### A crystal with a target minimum direct gap among films that contain gallium

The target is a minimum direct gap of 3.075 eV, within 0.070 eV, among 12 films that contain gallium. Each candidate's minimum direct gap is calculated in turn with PBEsol in Quantum ESPRESSO 7.5. Previous calculations provide the mean nearest-neighbour distance for all candidates, as follows:

```
candidate	crystal structure	film	mean nearest-neighbour distance (Å)
InGaZnO4(11-20)	R3m	8.3 Å	1.944
ScGaO3(10-10)	P6_3/mmc	8.6 Å	1.960
Ga3InP4(010)	Cm	5.9 Å	2.359
Ga3AsP2(100)	Imm2	5.8 Å	2.356
GaIn4SbAs4(11-20)	R3m	6.5 Å	2.594
Al3GaO6(11-20)	R-3	7.3 Å	1.811
Sc3Ga2N5(110)	I4/mmm	4.4 Å	2.093
Al2Ga2GeO8(001)	C2/m	7.6 Å	1.820
GaIn2AsP2(010)	Imm2	18.4 Å	2.436
Ga2O3(100)	–	12 Å, Ga at the surface	1.869
GaInO3(10-11)	R-3	8.6 Å	1.922
Sc2AlGa3N6(10-10)	P31m	14.8 Å	1.929
```

Among films that contain gallium, a larger mean nearest-neighbour distance has mostly gone with a smaller minimum direct gap in earlier results. That guided the choice here. First candidate: Al2Ga2GeO8(001), giving 1.355 eV. The value is too low, so a smaller mean nearest-neighbour distance is needed. Al3GaO6(11-20), at 1.811 Å, gives 3.039 eV. So this crystal is the one that was wanted, and no further candidates need to be checked.